Finding the pressure that gives SnS2 (rutile) a chosen volume per atom

For SnS2 (rutile), the volume per atom should reach 23.53 Å³, within 0.08 Å³. The pressure needed is found with PBEsol in the unnamed plane-wave code. The choice is limited to -2, -1, 0, 1.8, 4.2, 9, 18, 45 and 60 GPa, since runs are possible only there.

A first run at 9 GPa yields 20.92 Å³.

So far the result is too low, and pressure lowers the volume per atom. The search therefore continues with 4.2 GPa, giving 21.97 Å³.

A straight line through the last two runs reaches the target at about −2.9 GPa. The nearest available setting, −2 GPa, gives 24.16 Å³.

Through the last two results, a straight line meets the target at about −0.2 GPa, so the next run is at 0 GPa. It gives 23.26 Å³.

A linear estimate from the last two runs puts the target near −0.6 GPa. The closest available setting is −1 GPa, which gives 23.67 Å³.

The search ends without a match. Settings −1 GPa and 0 GPa are neighbours whose results enclose 23.53 Å³, yet both miss the tolerance. The best available is −1 GPa (23.67 Å³), and interpolating between the two gives about −0.7 GPa.